# Finding the biaxial strain in the (001) plane that gives MoS3 (Pnma) the volume per atom we want

We now use VASP 6.6.1 and rev-vdW-DF2 to find out at what biaxial strain in the (001) plane the volume per atom of MoS3 (Pnma) comes to 24.141 Å³, allowing a tolerance of 0.050 Å³. You cannot pick any setting you like, though. A run can be carried out at -1.2, 0, +1.2 and +2.4 % only.

Our first calculation is at +2.4 %. The result is 24.509 Å³.

At the moment the value is too high. It helps to recall that stretching a crystal usually gives it more volume. Following this, we choose +1.2 %, and the result is 24.126 Å³.

That falls within the tolerance, and the search is complete.